Using MACE-MPA-0 in MACE, we search for the pressure at which the minimum optical phonon frequency of Bi2SeO2 (I4/mmm) equals 65.7 cm⁻¹ to within 2.0 cm⁻¹. We should keep in mind that runs are possible only at 0, 1.5, 3 and 4.5 GPa.

At 0 GPa, the first calculation gives a value of 26.8 cm⁻¹. The first run was made at one end of the range of settings, and its value came out too low. Only settings on one side of it are left to try, so we turn next to 1.5 GPa, which gives 43.3 cm⁻¹. By a linear estimate from the last two runs, the target should lie at about 3.5 GPa. The run at 3 GPa, the nearest setting available, gives 55.1 cm⁻¹. If we draw a straight line through the last two results, it meets the target at roughly 4.3 GPa. We therefore run at 4.5 GPa, the closest setting available, and obtain 64.9 cm⁻¹. At 4.5 GPa we have 64.9 cm⁻¹, close enough to 65.7 cm⁻¹, and the search is complete after four runs.